Finding the share of Zr replaced by Hf that gives ZrO2 (P2_1/c) a target formation energy

For ZrO2 (P2_1/c), we seek the share of Zr replaced by Hf at which the formation energy equals -3.669 eV/atom within 0.006 eV/atom, using PBEsol calculations in Quantum ESPRESSO 7.5. For reference, the available settings are 0, 25, 50, 75 and 100 %, and no others.

A first run is made at 50 %. The result is -3.608 eV/atom.
This is too high. One run does not show which way to go, so a second run is made at 100 %. It gives -3.666 eV/atom.
That is close enough to the target of -3.669 eV/atom, and the search stops here.